Search log for Ca3TaBiO7 (I4mm): which pressure gives a lattice parameter a of 3.8236 Å, with a tolerance of 0.0006 Å? Each point is a PET-MAD-S 1.6+D3(BJ) calculation in UPET. We can run at 0, 0.5, 1 and 2 GPa, with nothing in between.

First run at 0 GPa: 3.8317 Å. Current result is too high, and pressure usually shortens the lattice parameters. That points to 0.5 GPa, which comes out at 3.8275 Å.

The target should fall at about 0.96 GPa, going by a straight line through the last two runs. 1 GPa is the nearest available choice and gives 3.8240 Å. That meets the target: 1 GPa gives 3.8240 Å, after three runs in total.